Selecting from crystals of four elements by mean nearest-neighbour distance

Among 14 crystals of four elements, one with a mean nearest-neighbour distance of 1.857 Å (tolerance 0.030 Å) is sought. Each candidate is calculated separately, PBEsol in VASP. Already available for all candidates is the mean atomic mass:

| candidate | structure | mean atomic mass (u) |
|---|---|---|
| AlInHgSe4 | I-4 | 94.0 |
| Na2Li2TeO | R-3m | 33.9 |
| MnFe2Ni6Pd3 | Pmm2 | 69.8 |
| K3NaFeCl6 | R-3m | 37.2 |
| GaIn6As6N | R3m | 87.3 |
| Cs2ScInH6 | Fm-3m | 43.2 |
| MgInAu2Sn | P-6m2 | 130.4 |
| ZrTi2VO8 | Cm | 30.5 |
| Mg2GeSnP4 | I-4 | 45.5 |
| MgCdCuO3 | Cm | 41.4 |
| TiRuCN | R3m | 43.7 |
| CaLa2ZrO6 | P2_1/c | 50.5 |
| Na2PO8F | P3 | 18.7 |
| NiCuIrRu | F-43m | 103.9 |

Among crystals of four elements, a higher mean atomic mass has mostly gone with a larger mean nearest-neighbour distance in earlier results. The search uses this to pick candidates.

Starting with AlInHgSe4: 2.474 Å. Too high, so a crystal with a lower mean atomic mass is next: Na2Li2TeO (mean atomic mass 33.9 u). It gives 2.466 Å. Too high. Na2PO8F, whose mean atomic mass is 18.7 u, is lower in mean atomic mass and gives 1.595 Å. Drawing a straight line through the last two results gives about 23.3 u for the mean atomic mass. Of those left, ZrTi2VO8 (30.5 u) is nearest: 1.856 Å. This crystal is the one that was looked for, and the search ends.